Aim: among 13 crystals with the cubic Laves structure, find one with a longitudinal speed of sound of 3.87 km/s, within 0.10 km/s. Candidates are calculated one by one with MACE-MPA-0 in MACE. Known in advance for every candidate is its mean atomic mass, given here.

```
candidate  mean atomic mass (u)
Mg2Hf                      75.7
KAs2                       63.0
BaAl2                      63.8
Co2Mo                      71.3
NaBi2                     147.0
CaAl2                      31.3
CsP2                       65.0
V2Mo                       65.9
KSb2                       94.2
YZn2                       73.2
TaFe2                      97.5
SrAl2                      47.2
YAl2                       47.6
```

Earlier results suggest a rule for crystals with the cubic Laves structure. Those with a higher mean atomic mass mostly show a lower longitudinal speed of sound, and the next candidate is picked accordingly.

For YAl2, the first candidate, the longitudinal speed of sound is 6.09 km/s.

That is too high, so next comes a crystal with a higher mean atomic mass: TaFe2, at 97.5 u. It gives 4.78 km/s.

Above the target, so the search moves to a higher mean atomic mass. NaBi2, with 147.0 u, gives 2.37 km/s.

The search ended without a match. The results so far and the rule guiding the search put the mean atomic mass of the wanted crystal between 97.5 u and 147.0 u. No untried candidate falls in that range. The closest result was that of TaFe2, at 4.78 km/s.